At which strain along [0001] under uniaxial stress does the volume per atom of HfN (NiAs type) come to 11.478 Å³, within 0.008 Å³? We answer this with r2SCAN+rVV10 calculations in the unnamed code. Runs are available at -2.25, -1.5, -0.75 and 0 % and at no other setting.

Our first run uses −2.25 % and returns 11.362 Å³. With the value too low, the study turns to the side that the physics favours, because stretching a crystal usually gives it more volume. It runs −1.5 % and obtains 11.419 Å³. The linear estimate from the last two runs points to about −0.72 %, so we run at −0.75 %, the closest available setting. It yields 11.476 Å³. This is within the tolerance, so the search ends.